Locating the share of Sb replaced by Bi that gives Li3Sb (Fm-3m) a chosen transverse speed of sound

This brief seeks the share of Sb replaced by Bi that brings the transverse speed of sound of Li3Sb (Fm-3m) to 2.825 km/s within 0.040 km/s, using PBEsol in VASP 6.6.1. The available settings are limited to 0, 33.3, 66.7 and 100 %.

The search starts at 33.3 %, which gives 2.533 km/s.

The result falls short of the target. To find the direction, a second run is made at 100 %, which gives 2.121 km/s.

The last step increased the distance from the target. A run at 0 %, on the other side, gives 2.840 km/s.

That meets the target of 2.825 km/s within the tolerance, and the search stops after three runs.

Interpolation between the runs puts exactly 2.825 km/s at about 1.6 %.

For reference, the runs are tabulated here in the sequence in which they were made.

```
share replaced (%)  transverse speed of sound (km/s)
33.3                                           2.533
100                                            2.121
0                                              2.840
```